### Searching sheets that contain molybdenum for a target work function

This section searches 11 sheets that contain molybdenum for one whose work function is 4.912 eV, within 0.060 eV. Each candidate is calculated in turn with PBE in GPAW.

The following table lists the mean nearest-neighbour distance of each candidate, taken from earlier calculations.

| candidate | mean nearest-neighbour distance (Å) |
|---|---|
| HfMoSe4 | 2.5941 |
| ZrTaMoTe6 | 2.7922 |
| TaNb2MoSe4S4 | 2.4888 |
| MoGeTe3 | 2.6323 |
| ReWMo2Te8 | 2.7083 |
| ZrTaMoSe6 | 2.6060 |
| ReMoSe2S2 | 2.4380 |
| MoS2 | 2.4130 |
| ZrTaMoS6 | 2.4822 |
| HfMoTe2Se2 | 2.6681 |
| NbMoS4 | 2.4376 |

Since earlier results for sheets that contain molybdenum show that those with a larger mean nearest-neighbour distance mostly have a smaller work function, the mean nearest-neighbour distance of each candidate offered a guide to where its work function would lie. The search starts with ReWMo2Te8, which gives a work function of 4.078 eV. The result is too low. Turning to a smaller mean nearest-neighbour distance, the next candidate is HfMoSe4 (2.5941 Å), which gives 5.659 eV. According to a straight line through the last two results, a mean nearest-neighbour distance of about 2.6481 Å should meet the target. The closest of the remaining crystals is MoGeTe3, with 2.6323 Å, which gives 4.907 eV. The search ends here, as this crystal is the one that was looked for.